Goal: a Young's modulus of 53.68 GPa, within 2.00 GPa. Candidates: 12 crystals that contain gold. Method: PET-MAD-S 1.6 in UPET 0.3.1, one candidate per run. Here is the volume per atom for each candidate, taken from earlier calculations.

| candidate | volume per atom (Å³) |
|---|---|
| Mg6AuPt (P-6m2) | 18.278 |
| CuAuSn2 (P-3m1) | 20.716 |
| CuAu2Sn3 (C2/m) | 21.517 |
| In3Au8Pd4Bi (I4/mmm) | 18.042 |
| InAuPd2 (P-3m1) | 17.262 |
| Cu2AuPdSn4 (Pmm2) | 20.188 |
| CuAuSnSb (P3m1) | 21.071 |
| ZnGaAuSe3 (Cm) | 24.035 |
| Ga2InAu3C3 (P-62m) | 16.052 |
| AuPdPb8 (C222) | 28.846 |
| Cs2AuPCl6 (P4/mmm) | 27.803 |
| Ti2CuAuSi4 (P-4m2) | 14.415 |

For crystals that contain gold, a larger volume per atom mostly means a lower Young's modulus. We use this to choose the next candidate.

We calculate Cs2AuPCl6 first. It gives 37.94 GPa. Below the target. Next candidate: CuAu2Sn3, with a smaller volume per atom of 21.517 Å³. Result: 67.77 GPa. A straight line through the last two results reaches the target at a volume per atom near 24.486 Å³. The closest candidate still left is ZnGaAuSe3 (24.035 Å³), which gives 53.27 GPa. That matches the target. The search stops here.